**How the strain along [111] under uniaxial stress was adjusted to set the band gap of Ba2ZrPbO6 (Fm-3m)**

For Ba2ZrPbO6 (Fm-3m), we looked for the strain along [111] under uniaxial stress at which the band gap was 2.499 eV, give or take 0.004 eV. We ran MS0 in VASP 6.6.1 at one setting after another. We restricted ourselves to -1, -0.5, 0, +0.5 and +1 %, because no calculations could be carried out at any other setting.

At -1 %, the first calculation gave 2.559 eV. We had started at one end of the range, and the result there was already too high. Because no setting lay further out on that side, the search could only continue in the other direction. The next run used -0.5 % and returned 2.544 eV. A straight line through the last two runs reached the target at about +1.00 %. The nearest setting available was +1 %, which gave 2.471 eV. From the last two points, a straight line gave about +0.42 % for the target. The nearest available setting was +0.5 %. It gave 2.500 eV. That result fell within the tolerance of the target, and we ended the search after four runs.